Which of the 13 crystals that contain phosphorus has a formation energy of -0.8857 eV/atom, within 0.0800 eV/atom, is found by calculating candidates in turn with MACE-MPA-0+D3(BJ) in MACE 0.3.16.

Known in advance for every candidate: the mean atomic mass.

```
candidate,mean atomic mass (u)
Ga2AsP (R3m),61.3
NaSbP2Se6 (C2),68.1
Mg2AsPSe6 (R3),62.8
Zn2PCl (P3m1),49.3
Zn2Sn2AsP3 (C2),67.0
Al3BP2N2 (P-4m2),22.7
Ga2In8As8PN (C2),85.1
In2BP3 (Imm2),55.6
CuPH2O2 (C2/m),21.4
Zn2P2O7 (C2/m),27.7
In3SbP2 (Cc),88.0
Ga2PN (R3m),46.1
AlGaP2O8 (C2),23.9
```

For crystals that contain phosphorus, earlier results indicate that the formation energy is mostly higher where the mean atomic mass is higher. The choice of candidates follows this trend.

1. The search begins with In3SbP2, which gives -0.1219 eV/atom.
2. Too high, so a lower mean atomic mass is chosen: NaSbP2Se6, at 68.1 u. Result: -0.3547 eV/atom.
3. The linear estimate from the last two results is a mean atomic mass of about 22.7 u. The closest remaining candidate is Al3BP2N2, at 22.7 u, which gives -0.8399 eV/atom.

The result is within the tolerance, so this is the crystal that was looked for.